### Adjusting the biaxial strain in the (001) plane to set the static permittivity of CaF2 (fluorite)

In this section, the biaxial strain in the (001) plane was sought at which the static permittivity of CaF2 (fluorite) reached 8.45 to within 0.10. The runs were made with PBEsol in VASP. Calculations could be performed at 0, +1.5, +3 and +4.5 %, and at these settings alone.

The search began at +4.5 %, where the value came out at 10.04. The first run used the extreme setting at one end of the available range, and its value was already too high. Only settings on one side of it could therefore bring the value down, and the next run used +1.5 %, which gave 8.38. This result met the target of 8.45 within the tolerance, which ended the search after two runs.